This search looks for the number of layers at which Ge2TeSe (Pmc2_1) has a mean nearest-neighbour distance of 2.592 Å, within 0.002 Å. Each run uses r2SCAN+rVV10 in VASP. Runs are available only at 1, 2, 3 and 4 layers.

The search starts at 2 layers. The result is 2.615 Å. The value exceeds the target. With only one run the direction is unclear. At 1 layer, the second run gives 2.591 Å. The search finished after two runs. The last result is within the tolerance.